8 crystals of space group P-4m2 that contain selenium are candidates. Goal: Debye temperature 228 K within 5 K. The Debye temperature of each is computed in turn with MACE-MPA-0 in MACE.

Candidates, with mean atomic mass as already known:

| candidate | mean atomic mass (u) |
|---|---|
| Ga3CuP2Se2 | 61.58 |
| Cd2SeS | 83.96 |
| Li2VSe2 | 44.55 |
| Ga3CuAs2Se2 | 72.56 |
| In3AgSe2N2 | 79.79 |
| Cd2SeO | 79.95 |
| Mg2SeS | 39.91 |
| Zn2SeO | 56.43 |

Among crystals of space group P-4m2 that contain selenium, a higher mean atomic mass mostly goes with a lower Debye temperature, according to earlier results. The search uses this. Starting with Ga3CuP2Se2, the calculation gives 312 K. Above target. Cd2SeS, whose mean atomic mass is higher at 83.96 u, gives 181 K. By a linear estimate from the last two results, the target lies at about 75.93 u in mean atomic mass. Next is Ga3CuAs2Se2 (72.56 u): 273 K. Linear estimate: target at mean atomic mass ≈ 78.14 u. The closest remaining candidate, In3AgSe2N2 at 79.79 u, gives 229 K. This crystal satisfies the search for 228 K. Total: four runs.